Searching among crystals of space group P1 for a given formation energy

This section searches 12 crystals of space group P1 for a crystal with a formation energy of -0.40 eV/atom, to within 0.10 eV/atom. Each candidate in turn is calculated in VASP with PBEsol.

The following table gives the mean atomic mass, known already, for all candidates.

\begin{tabular}{lr}
\hline
candidate & mean atomic mass (u) \\
\hline
Ta3NbO10 & 56.84 \\
TiSi2GeN4O2 & 26.47 \\
HfSn3Se8 & 97.20 \\
ZnHgSnSe3S & 93.38 \\
Cu2HgGeS4 & 66.07 \\
Ge2SnTe3 & 107.80 \\
MgZnIn2Si2N6 & 38.29 \\
ScGa2InN4 & 44.41 \\
Zn4Cd6Te3SeS6 & 79.51 \\
Na2Ga2SiGe3O12 & 31.17 \\
ZrSi3Ge2O12 & 28.48 \\
HfTiV2O8 & 38.02 \\
\hline
\end{tabular}

Previous results for crystals of space group P1 indicate that a higher mean atomic mass mostly comes with a higher formation energy. Candidates are chosen with this in mind. The search starts with ZrSi3Ge2O12. Its formation energy is -2.54 eV/atom. Since the value falls short of the target, the search moves to ZnHgSnSe3S, whose mean atomic mass of 93.38 u is higher. Its result is -0.38 eV/atom. This crystal is the one sought, and the search ends after two runs.